**Finding the share of Pt replaced by Ni at which PtAs2 (Pa-3) reaches a set bulk modulus**

At which share of Pt replaced by Ni does the bulk modulus of PtAs2 (Pa-3) come to 147.9 GPa? The tolerance is 1.0 GPa. Runs are done with PBEsol in the unnamed plane-wave code. The available settings are 0, 25, 50, 75 and 100 %. No others can be run.

Starting point: 100 %. Result: 134.5 GPa. An extreme setting was used for the first run. The value it gave was too low. The search can only move one way from there. 75 % came next. It gave 137.3 GPa. Not far enough yet. Going on to 50 % gives 142.0 GPa. The last two points on a straight line give about 19 % for the target. The run goes to 25 %, the nearest option, and gives 147.7 GPa. The value is within the tolerance. The target was 147.9 GPa. Runs made: four runs.